A search among crystals that contain scandium for a given transverse speed of sound

The search covers 10 crystals that contain scandium, with a target transverse speed of sound of 4.03 km/s and a tolerance of 0.07 km/s. The transverse speed of sound of one candidate at a time is calculated with PET-OMAD-S in UPET 0.3.1. The mean atomic mass of each candidate is already known and is listed below.

\begin{tabular}{lrr}
\hline
candidate & structure & mean atomic mass (u) \\
\hline
ScAlO3 & R3c & 24.0 \\
ScPdSi & Pnma & 59.8 \\
ScOs2 & P6\_3/mmc & 141.8 \\
ScGaInN3 & P3m1 & 45.3 \\
YSc2InN4 & I4/mmm & 43.7 \\
ScAlGa4N6 & P3m1 & 36.2 \\
ScF3 & ReO3 type & 25.5 \\
ScWO4 & Cmmm & 48.8 \\
ScAlIn2N4 & Cmmm & 44.7 \\
Sc5InN6 & C2/m & 35.3 \\
\hline
\end{tabular}

Earlier results for crystals that contain scandium show that a higher mean atomic mass mostly comes with a lower transverse speed of sound. This trend guides the choice of candidates. Candidate 1 is ScOs2, and the result is 2.15 km/s. The value lies below the target, so ScPdSi, whose mean atomic mass is lower at 59.8 u, is calculated next. It gives 3.23 km/s. With the result too low, the search turns to a lower mean atomic mass. ScF3, with 25.5 u, gives 4.02 km/s. This crystal therefore meets the criterion, and the search stops after three runs.